Here the question is which of 13 crystals of three elements has a Young's modulus of 246.0 GPa, within 9.0 GPa. To answer it, I calculate the Young's modulus with SevenNet-0 in SevenNet 0.13.0, one crystal at a time. For each candidate, the mean nearest-neighbour distance is known from earlier calculations and is given here.

```
candidate  structure  mean nearest-neighbour distance (Å)
La3ScIn4        I4mm                                 3.19
Zn2SeS           R3m                                 2.39
WSiGe         P4/mmm                                 2.67
ZrMoN2        P4/nmm                                 2.14
NiCuSn2         Pnnm                                 2.60
Sc7GaN8         Pmm2                                 2.08
Al2GaN3         P3m1                                 1.91
MgBi2O6      P-42_1m                                 2.11
TiMoN2          R-3m                                 2.09
CdHgS2          P3m1                                 2.59
CoNiP2         P-3m1                                 2.28
Zr3Sn3N8        R-3m                                 2.14
TaNb5N6        P-6m2                                 2.22
```

For crystals of three elements, earlier results suggest that the Young's modulus is mostly lower where the mean nearest-neighbour distance is larger. I let this guide the search. For MgBi2O6, the first crystal I calculate, the result is 115.0 GPa. Since the value is too low, I choose a crystal with a smaller mean nearest-neighbour distance, namely Sc7GaN8 at 2.08 Å. Its result is 134.0 GPa. Too low, so the next candidate should have a smaller mean nearest-neighbour distance. I pick Al2GaN3, with 1.91 Å, which gives 249.1 GPa. That matches the target of 246.0 GPa, and I stop after three runs.